### Finding the right pressure for the band gap of LuNbO4 (P-4m2)

For LuNbO4 (P-4m2), we want a band gap of 1.427 eV (within 0.006 eV) and ask which pressure gives it. Calculations with PBE in GPAW were used to find out. The runs were limited to 0, 2.5, 5, 7.5 and 10 GPa, so no other settings were available to us.

The run at 0 GPa comes out at 1.484 eV. The value from the first run, at the extreme setting, was too high. With only one direction left to go, we moved on to 5 GPa. This run gave 1.426 eV. This is close enough to 1.427 eV, and we are done after two runs. If we interpolate between our runs, the value would be exactly 1.427 eV at roughly 4.91 GPa.